Among 10 crystals of two elements, the aim is to find one with an effective hole mass of 2.131 mₑ, within 0.060 mₑ. The effective hole mass is calculated with revPBE in FLEUR, one candidate at a time. The crystal structures were relaxed beforehand with PBE.

Earlier calculations give the band gap of each candidate. The values are listed below.

```
candidate           band gap (eV)
MgF2 (fluorite)               6.4
ZnS (zinc blende)             2.1
TiO2 (fluorite)               1.2
TlCl (zinc blende)            3.4
B6Sb (R-3m)                   2.0
HfO2 (fluorite)               3.9
CdF2 (fluorite)               3.1
CaF2 (fluorite)               7.4
TlI (zinc blende)             2.8
ZrO2 (fluorite)               3.3
```

In crystals of two elements, the effective hole mass has mostly increased with the band gap in earlier results. The search relies on this tendency when choosing candidates.

1. The search starts with TlI, which gives 1.287 mₑ.
2. The value falls short of the target, so the search moves to a larger band gap. The next candidate, HfO2, has 3.9 eV. It yields 0.741 mₑ.
3. Contrary to the expected trend, HfO2 takes the value further from the target. This shows that the band gap is not the only factor. The search continues. Since the result is too low, a candidate with a larger band gap is chosen. CaF2 has a band gap of 7.4 eV and gives 2.144 mₑ.

This is the crystal that was looked for. No further candidate needs to be examined.